The question addressed is which pressure brings the density of Al (fcc) to 3.039 g/cm³, within 0.020 g/cm³. Answers are obtained from AM05 calculations carried out in SIESTA. Within this study, a crystal can be evaluated at 0, 4, 8 and 16 GPa only.

The first run, at 0 GPa, gives 2.833 g/cm³. So far the value is too low. It is known that pressure raises the density. The search therefore moves to 4 GPa, and the result is 2.939 g/cm³.

A straight line through the last two results reaches the target at about 7.8 GPa. The nearest available setting, 8 GPa, gives 3.032 g/cm³. This is within the tolerance around the target, and no further runs are needed. The search required three runs in total.